The question was at which biaxial strain in the (001) plane the volume per atom of Zn2CuSnO4 (C2/m) reached 13.135 Å³, within 0.030 Å³. We answered it with PET-OMat-S calculations in UPET 0.3.1. Runs were possible only at -1.5, -0.75, 0, +0.75 and +1.5 %.

We started at -1.5 %. The result was 13.063 Å³.

We had a value that was too low. The physics was clear: stretching a crystal usually gives it more volume. So -0.75 % came next. Its result was 13.194 Å³.

-1.5 % and -0.75 % were neighbouring settings. The target of 13.135 Å³ lay between their results. Neither result was within the tolerance. The closer one was -0.75 %, at 13.194 Å³. A straight line between the two results reached the target at about -1.09 %.